We seek the pressure that brings the minimum optical phonon frequency of ScInN2 (R-3m) to 137.05 cm⁻¹. The tolerance is 0.80 cm⁻¹. Calculations use PBEsol in Quantum ESPRESSO 7.5. Calculations are available only at 0, 2, 4 and 8 GPa.

At 0 GPa, the result is 133.16 cm⁻¹. The search began at an end of the available settings. That result falls short of the target. The next candidate is 4 GPa, on the only side left. It yields 141.50 cm⁻¹.

Drawing a straight line through the last two results points to about 1.9 GPa. At the nearest setting, 2 GPa, the result is 137.46 cm⁻¹. It matches the target of 137.05 cm⁻¹ within the tolerance. No further runs are needed.